A search was made among 11 films with (001) faces for a minimum direct gap of 3.6 eV, within 0.1 eV, with each candidate calculated in turn using PBE in CP2K 2026.2.

Previously calculated values of the mean nearest-neighbour distance for the candidates were as follows.

| candidate | crystal structure | film | mean nearest-neighbour distance (Å) |
|---|---|---|---|
| SrO(001) | rock salt | 7.8 Å | 2.5563 |
| ScTaO4(001) | P2/c | 5.2 Å | 1.8929 |
| Mg2CdO3(001) | – | 7 Å, Mg at the surface | 2.2408 |
| CaWO4(001) | I4_1/a | 11.5 Å | 1.8970 |
| Sn2Pb3S5(001) | – | 15 Å, Sn at the surface | 2.8203 |
| TaNO(001) | P2_1/c | 10.1 Å | 1.9597 |
| TiWO4(001) | P2/c | 9.8 Å | 1.8986 |
| PbCO3(001) | Pnma | 8.6 Å | 1.5453 |
| SrCa2O3(001) | – | 14 Å, Sr at the surface | 2.3894 |
| HfO2(001) | rutile | 8.0 Å | 1.9895 |
| ZrGeO4(001) | I4_1/a | 10.5 Å | 1.8561 |

Earlier work on films with (001) faces had shown a general tendency for a larger mean nearest-neighbour distance to accompany a smaller minimum direct gap, and the search followed this tendency. The search began with Mg2CdO3(001), which gave a minimum direct gap of 2.0 eV. To raise the result, a candidate with a smaller mean nearest-neighbour distance was selected, namely ZrGeO4(001) (1.8561 Å). It gave 3.6 eV. The value agreed with the target of 3.6 eV, so this crystal was taken as the one sought.